At what pressure does the minimum direct gap of Sc2AlGaO6 (P-6m2) reach 3.929 eV, to within 0.020 eV? Calculations with LDA in Quantum ESPRESSO 7.5 answer the question. The choice is limited, as the calculations can be carried out only at 0, 4, 8, 12 and 16 GPa.

The opening run is made at 0 GPa and returns 3.543 eV.
The search began at an extreme setting, and the result came out too low. That leaves settings on one side only. Trying 8 GPa next gives 3.807 eV.
Drawing a straight line through the two most recent results puts the target near 11.7 GPa. We run at 12 GPa, the closest setting on offer, and get 3.922 eV.
That lies within the tolerance, and no further runs are needed.

Below, the runs are listed one by one, in the same order as they were performed.

| pressure (GPa) | minimum direct gap (eV) |
|---|---|
| 0 | 3.543 |
| 8 | 3.807 |
| 12 | 3.922 |